Using PBEsol in the unnamed plane-wave code, I searched for the pressure at which the density of GeSn (wurtzite) equals 5.67 g/cm³, within a tolerance of 0.01 g/cm³. Runs are possible only at the following settings: 0, 0.5, 1 and 1.5 GPa.

The calculation at 1.5 GPa, the first of the series, gave 5.72 g/cm³.

With the result too high, I relied on the fact that pressure raises the density. That points towards 0.5 GPa, which gave 5.62 g/cm³.

On a straight line through the two latest runs, the target falls at about 1.00 GPa. The run at 1 GPa, the closest available, gave 5.67 g/cm³.

As this is within the tolerance, no further runs were needed. The search took three runs in total.